Calculations with PBE in CP2K were used to find at which biaxial strain in the (010) plane the band gap of Zn2Sn2AsP3 (C2) came to 0.423 eV, within 0.009 eV. Calculations could be carried out only at -1, 0, +1 and +2 %.

A first calculation at 0 % yielded 0.404 eV. The value lay below the target. Since a single run gave no direction, a second was made at +2 %, giving 0.243 eV.

Since the value had moved away from the target, −1 %, on the other side, was tried next and gave 0.426 eV. This met the tolerance, and the search stopped after three runs. Interpolating between the runs, exactly 0.423 eV would have been reached at about −0.86 %.